Crystals of space group P3m1 and the search for a wanted elastic constant C12

We look among 14 crystals of space group P3m1 for one whose elastic constant C12 equals 73.0 GPa to within 3.0 GPa. Each candidate in turn receives a PBE calculation in CP2K.

The following table gives, for every candidate, the volume per atom known from earlier calculations.

```
candidate  volume per atom (Å³)
AlB2AsP2                  15.43
TaGeSnC                   18.96
Al2InAs3                  25.64
AlGa2Sb3                  30.36
CdHgSeS                   28.64
Al2InSb3                  32.34
GaInAs2                   26.94
Al2AsN                    16.41
InAlSb2                   33.44
LuYO3                     13.39
Al2InBi3                  35.56
Cd2SeS                    28.15
TiWSeS                    15.71
Al2InP3                   22.63
```

The choice of the next candidate follows a trend seen in earlier results for crystals of space group P3m1: a larger volume per atom mostly comes with a lower elastic constant C12.

1. We begin with Al2InSb3, which gives 27.8 GPa.
2. We are below the target and move to Al2InP3, whose volume per atom of 22.63 Å³ is smaller. This gives 46.2 GPa.
3. The value lies below the target. We therefore choose Al2AsN, with a smaller volume per atom of 16.41 Å³, and obtain 73.2 GPa.

Here the result agrees with the target of 73.0 GPa, which identifies this crystal as the one sought.